**On the choice of biaxial strain in the (0001) plane that gives Al4Sb3As (R3m) a desired minimum direct gap**

For Al4Sb3As (R3m), the aim is to find the biaxial strain in the (0001) plane at which the minimum direct gap comes to 0.313 eV within 0.005 eV. Calculations with PBE, carried out in CP2K, settle the matter. It should be kept in mind that the available settings are restricted to 0, +1, +2 and +3 %, and no calculation can be performed between or beyond them.

A first calculation at +2 % yields 0.281 eV.

Being too low, this calls for a change of setting, but its direction cannot be told from one run. A second run at +3 % gives 0.249 eV.

A straight line through the last two runs reaches the target at about +1.0 %. The nearest available setting is +1 %, which gives 0.311 eV.

With this value inside the tolerance, the search comes to an end.

All of these calculations are gathered in the table that follows, in the order in which they were performed.

```
strain (%)  minimum direct gap (eV)
2                             0.281
3                             0.249
1                             0.311
```